For a set of 9 films with (100) faces that contain oxygen, the task is to find one with an ionisation energy of 8.0 eV, within 0.1 eV. Candidates are calculated one by one with PBEsol in the unnamed plane-wave code. For each candidate, the mean nearest-neighbour distance was already available from earlier calculations:

```
candidate	crystal structure	film	mean nearest-neighbour distance (Å)
LaTaSi2O8(100)	I-4m2	3.4 Å	1.725
SiO2(100)	P4_32_12	7.5 Å	1.622
Pb3O4(100)	Pbam	17.0 Å	2.228
Li2ScInO4(100)	I-4m2	6.4 Å	2.085
SnSiO4(100)	I-4	10.5 Å	1.694
KAg2AsO4(100)	I-42m	11.8 Å	1.967
SiGeN2O(100)	P2_1	9.6 Å	1.682
TiO2(100)	Pbcn	11.3 Å	1.844
LaZnPO(100)	P4/nmm	8.0 Å	2.313
```

The choice was guided by earlier results for films with (100) faces that contain oxygen, among which those with a larger mean nearest-neighbour distance mostly have a lower ionisation energy.

1. The first calculation, for LaZnPO(100), gives 3.9 eV.
2. This is too low, so a crystal with a smaller mean nearest-neighbour distance is next: SiO2(100), whose mean nearest-neighbour distance is 1.622 Å. It gives 8.0 eV.

The search stopped here, since this crystal gives the required value within the tolerance.